Fermi velocity of InAg3 (Cu3Au type) as a function of biaxial strain in the (001) plane

The runs below seek the biaxial strain in the (001) plane at which InAg3 (Cu3Au type) has a Fermi velocity of 12.046 ×10⁵ m/s, within 0.010 ×10⁵ m/s. All of them were carried out with PBEsol in the unnamed code. Calculations in this data set can be run only at -1.5, -1, -0.5 and 0 %, and no intermediate settings are available.

The first run, at 0 %, gives 12.205 ×10⁵ m/s. The search began at one end of the settings, where the result turned out too high. Only one direction was left open after that, and the following run, at −1 %, gave 11.941 ×10⁵ m/s.

A linear estimate from the last two runs places the target near −0.60 %, so the next run is made at the nearest available setting, −0.5 %. It yields 12.043 ×10⁵ m/s. This is within the tolerance of the target, so the search ended here after three runs.